# Finding the right mean nearest-neighbour distance among crystals of three elements

We looked among 12 crystals of three elements for one whose mean nearest-neighbour distance came to 2.61 Å, within 0.04 Å, calculating one candidate after another with PET-OMAD-S in UPET 0.3.1.

Before the search, the mean atomic mass was on hand for all candidates:

```
candidate  structure  mean atomic mass (u)
BaPbTe2       P4/mmm                149.93
CdSnTe2       P4/mmm                121.58
TaVSe5          I4mm                 89.54
Hf3SnO8         Immm                 65.18
Ga7Sb4As3        R3m                 85.70
MgZn2O3         P3m1                 33.84
HfNb3O8         Pmmm                 48.77
TlPbBr3         R-3c                130.26
Sn3PbS4        Pm-3m                 86.45
WSnO5           I4mm                 54.65
ZnGeTe3           Pm                104.16
CuSn2Pb2        Ccc2                143.07
```

This rule held for crystals of three elements in earlier results: those with a higher mean atomic mass mostly had a larger mean nearest-neighbour distance. It shaped the order of the search. The calculation for WSnO5, the first candidate, gave 1.86 Å. With the result too low, the next pick was ZnGeTe3, whose mean atomic mass was higher at 104.16 u. It gave 2.72 Å. A straight line through the last two results put the target at a mean atomic mass of about 97.83 u. Of the remaining candidates, TaVSe5 came nearest, with 89.54 u, and it gave 2.33 Å. That was where the search stopped. Both the earlier results and the guiding rule pointed to a mean atomic mass between 89.54 u and 104.16 u, but none of the remaining candidates sat in that window. ZnGeTe3 had come closest, at 2.72 Å.